At which isotropic strain does TiC (rock salt) have a volume per atom of 10.52 Å³, to within 0.06 Å³? We address this with PBEsol calculations in the unnamed plane-wave code. Calculations could be carried out at -3, -2.5, -2, -1.5, -1, -0.5, 0, +1, +1.5, +2, +2.5 and +3 % and at no other settings.

The starting point is -1.5 %. It gives 9.45 Å³.
The value obtained so far is too low. Since a stretched lattice has more volume per atom, the search moves to +2 %. This run gives 10.50 Å³.
The result is within the tolerance. No further runs are needed.